Finding a crystal with a wanted isotopically pure lattice thermal conductivity at 300 K among crystals that contain indium

We searched 11 crystals that contain indium for an isotopically pure lattice thermal conductivity at 300 K of 11.4 W/(m K) within 0.9 W/(m K), calculating one candidate at a time with PBEsol in the unnamed plane-wave code.

Each candidate's transverse speed of sound, from earlier calculations:

```
candidate,structure,transverse speed of sound (km/s)
AlGa2In2As5,I-4m2,2.578
In6SbAs4P,P3m1,2.113
Ga4In2Sb3As3,P3m1,2.312
In2AsP,P3m1,2.323
ScInN2,Pmmn,4.168
InCuTe2,I-42d,1.852
Ga2In2Sb3As,Pmm2,2.135
AlGaInSb3,P3m1,2.216
AlGa2In2P5,I-4m2,3.165
InTlTe2,I4/mcm,1.430
Al2GaInSb4,P3m1,2.268
```

Earlier results show that, for crystals that contain indium, the isotopically pure lattice thermal conductivity at 300 K is mostly higher when the transverse speed of sound is higher. This guides which candidate comes next.

First up is AlGa2In2As5: 15.4 W/(m K).

Since the value is too high, we pick Al2GaInSb4 with its lower transverse speed of sound (2.268 km/s) and obtain 11.8 W/(m K).

That is within tolerance. This crystal is the one looked for, and the search ends.